Which of the 10 crystals that contain bismuth has a band gap of 3.04 eV, within 0.10 eV, is found by calculating candidates in turn with mBJ in VASP. The crystal structures had been relaxed with PBE beforehand.

Known in advance for every candidate: the mean atomic mass.

```
candidate      structure  mean atomic mass (u)
Li2BiSbO4           Pmma                  51.1
Si4BiSb3O14         R-3m                  41.4
Sn4BiSb3O14         R-3m                  57.9
LiTi2BiO6         P4/mmm                  40.8
Sr2TaBiO6           Pmm2                  66.1
GaIn2BiS6             R3                  70.1
KZr2BiO6          P4/mmm                  52.7
SnBi2Te4           I-4m2                 149.6
Na2Sr6BiSbO12        R-3                  49.7
LaAl2BiO6         P4/nbm                  49.8
```

The choice is guided by earlier results for crystals that contain bismuth: in these, a higher mean atomic mass mostly comes with a smaller band gap.

1. The first candidate is Li2BiSbO4. Its band gap comes out at 0.80 eV.
2. Too low, so a lower mean atomic mass is chosen: LiTi2BiO6, at 40.8 u. Result: 2.95 eV.

This is the crystal that was looked for. The search took two runs.